The aim is to find the pressure at which the volume per atom of BAsO4 (I-4) reaches 11.5 Å³, to within 0.1 Å³. This is determined from calculations with PBEsol in GPAW 26.7.0. The settings open to calculation are limited to 0, 2.5, 5 and 10 GPa.

A first run at 5 GPa yields 10.6 Å³. At this stage the result is too low. It is known that pressure lowers the volume per atom, so the search moved to 0 GPa, which gave 11.5 Å³. This lies within the tolerance, so the search ends here.